Matching a wanted entropy at 298 K among crystals of space group Im-3m

This report tracks a search among 11 crystals of space group Im-3m for an entropy at 298 K of 26.11 J/(K·mol of atoms) within 0.50 J/(K·mol of atoms), using PET-OMAD-S in UPET, one candidate per run. Earlier calculations give the following volume per atom for the candidates:

| candidate | volume per atom (Å³) |
|---|---|
| Ti4Fe3Re | 13.078 |
| ScZr3Ru4 | 16.554 |
| Li3ScPd4 | 13.987 |
| Al4Co3Ru | 11.778 |
| Sc4Ag3Rh | 18.383 |
| Mg4Ag3Au | 17.517 |
| Sc3ZrRu4 | 16.033 |
| Mg4AuRh3 | 15.087 |
| Al4CoOs3 | 12.979 |
| Sc3AlIr4 | 15.435 |
| Al3Ru4Si | 12.842 |

Earlier results show that for crystals of space group Im-3m the volume per atom and the entropy at 298 K mostly rise together: a larger volume per atom, a higher entropy at 298 K. The choice follows this rule.

1. Starting with Mg4AuRh3, we obtain an entropy at 298 K of 30.43 J/(K·mol of atoms).
2. Above target. The next candidate, Ti4Fe3Re, has a smaller volume per atom of 13.078 Å³ and gives 26.27 J/(K·mol of atoms).

With the target, 26.11 J/(K·mol of atoms), met, this is the crystal sought. The search ends after two runs.